To answer at which strain along the line at right angles to a shortest lattice vector under uniaxial stress the electron affinity of Bi4Te5Se (single layer) reaches 4.547 eV within 0.010 eV, runs with HSE06@PBE in GPAW are carried out. Relaxed structures were taken from a prior step with PBEsol. Only the settings 0, +1.2, +2.4 and +3.6 % were available for the runs.

The first run, at +1.2 %, gives 4.362 eV. One run does not reveal in which direction a higher value lies, so a second run is made at 0 %. The result is 4.288 eV. According to a linear estimate from the last two runs, the target lies near +4.2 %. The closest available setting, +3.6 %, gives 4.551 eV. Since this result is close enough to the target of 4.547 eV, the search ends.